Screening crystals that contain silver by formation energy

The runs below search 10 crystals that contain silver for one with a formation energy of -0.564 eV/atom, within 0.060 eV/atom. Candidates are taken in turn, and each is calculated with r2SCAN in GPAW. Values of the mean nearest-neighbour distance for all candidates, taken from earlier calculations, appear in the following table.

| candidate | mean nearest-neighbour distance (Å) |
|---|---|
| AgAuSn8 (C222) | 2.90 |
| Ag2PtCl6 (Fm-3m) | 2.53 |
| AgCl (zinc blende) | 2.59 |
| AgPb3 (Fm-3m) | 3.30 |
| Al2CuAgTe4 (P1) | 2.59 |
| AlAgO2 (Pna2_1) | 1.91 |
| AgAu2Sn (P-6m2) | 2.80 |
| CsAgCl2 (P4/nmm) | 2.80 |
| Ag3SBr (R3) | 2.59 |
| Al2CuAgTe4 (I-4) | 2.63 |

Among crystals that contain silver, earlier results indicate that a larger mean nearest-neighbour distance mostly goes with a higher formation energy, so the search was steered by the mean nearest-neighbour distance of each candidate.

Calculating Ag3SBr first yields a formation energy of -0.283 eV/atom.

Since the value lies above the target, the search moves to a smaller mean nearest-neighbour distance and takes Ag2PtCl6 (2.53 Å), which yields -0.507 eV/atom.

With this the search ended, since this crystal meets the target of -0.564 eV/atom, after two runs in total.